The task is to find the share of Sr replaced by Ca at which Sr (fcc) has a volume per atom of 46.58 Å³, within 0.60 Å³. The calculations are carried out with PBE in GPAW. The set of available settings is limited to 0, 12.5, 62.5, 75 and 100 %.

We start at 0 %, which gives 54.71 Å³.

At the extreme setting the value is too high. With no setting further out to try, the search has to continue on the opposite side, and 62.5 % is the next candidate. Its result is 46.71 Å³. The target of 46.58 Å³ is met within the tolerance, and the search ends here.